Goal: among 11 crystals of space group P6/mmm, one with a density of 11.0 g/cm³, within 0.3 g/cm³. I run PBE in VASP 6.6.1 on the candidates one after the other. The table below gives the mean atomic mass of each candidate, which I already had.

| candidate | mean atomic mass (u) |
|---|---|
| K2BO3 | 22.83 |
| AlRu3 | 82.55 |
| SmAl3Pd2 | 74.02 |
| ZrSi6 | 37.10 |
| Pd4Os | 123.18 |
| Ru2Se | 93.70 |
| Li2AlO | 14.22 |
| KZr2 | 73.85 |
| TiAl | 37.42 |
| Mn2AlCu3 | 54.58 |
| AgPbF4 | 65.18 |

Among crystals of space group P6/mmm, a higher mean atomic mass has mostly gone with a higher density in earlier results, so I let that guide the choice. Candidate 1 is AgPbF4. Result: 7.8 g/cm³. To bring the value up I chose AlRu3, whose mean atomic mass of 82.55 u is higher. Its result is 7.5 g/cm³. Against the rule of thumb, AlRu3 took the result further from the target, which shows the mean atomic mass is not all that matters. To bring the value up I chose Pd4Os, whose mean atomic mass of 123.18 u is higher. Its result is 11.0 g/cm³. That matches 11.0 g/cm³ within tolerance, so I have my crystal.